**Adjusting the pressure to reach a required density of Y2ScAlO6 (P-6m2)**

At which pressure does the density of Y2ScAlO6 (P-6m2) come to 4.672 g/cm³, within 0.008 g/cm³? This was determined from PBEsol calculations in GPAW 26.7.0. Apart from 0, 1.5, 3 and 6 GPa, no settings are accessible to the runs.

The first run, at 0 GPa, gives 4.598 g/cm³.

The value so far is too low. Since pressure raises the density, the next run uses 1.5 GPa, which gives 4.638 g/cm³.

A straight line through the last two runs reaches the target at about 2.8 GPa. The nearest available setting is 3 GPa, which gives 4.676 g/cm³.

With this, the tolerance is satisfied and the search was stopped.